We used VASP 6.6.1 with PBE to work out which strain along [001] under uniaxial stress gave YSc2InN4 (P2/m) a volume per atom of 12.66 Å³, allowing 0.01 Å³ either way. Only the settings -1, -0.5, 0, +0.5 and +1 % are admissible for the calculations.

The first run, at 0 %, gave 12.72 Å³. At this point the value was too high. We knew that stretching a crystal usually gives it more volume, so we moved to -0.5 %, which gave 12.69 Å³.

Going by a straight line through the two latest results, the target sat at roughly -1.00 %. The closest setting on offer was -1 %, which came out at 12.65 Å³. That was within the tolerance, so we stopped there.